### Finding a target surface energy among films with (11-20) faces

Which of 12 films with (11-20) faces has a surface energy of 0.9 J/m², within 0.1 J/m²? I calculated the surface energy with PBEsol in VASP 6.6.1, one candidate at a time.

Earlier calculations give the mean nearest-neighbour distance of all candidates, as listed below.

```
candidate,crystal structure,film,mean nearest-neighbour distance (Å)
In2CS(11-20),R3m,5.7 Å,2.2353
CaSi2(11-20),R-3m,9.5 Å,2.5550
Al5Sb4As(11-20),R3m,6.4 Å,2.6027
LiInTe2(11-20),P3m1,9.0 Å,2.7020
TaNbN2(11-20),P-6m2,7.3 Å,2.1292
AlGa4Sb5(11-20),R3m,6.5 Å,2.6496
NbSi3C4(11-20),R3m,4.7 Å,1.8499
NbVC(11-20),P3m1,7.5 Å,2.0116
CdTe(11-20),wurtzite,9.2 Å,2.7644
Cu2SeBr(11-20),R3m,5.8 Å,2.3323
CrMoCN(11-20),P3m1,5.6 Å,1.9339
AuAsTe2(11-20),P3m1,4.7 Å,2.6180
```

For films with (11-20) faces, earlier results indicate that a larger mean nearest-neighbour distance mostly goes with a smaller value of surface energy, and I chose the candidates with this in mind.

1. The first candidate is NbSi3C4(11-20), and its surface energy comes out as 2.5 J/m².
2. The result lies above the target, so the next candidate was In2CS(11-20), with a larger mean nearest-neighbour distance of 2.2353 Å. Its result is 0.9 J/m².

I therefore take this crystal as the answer to the search, after two runs in total.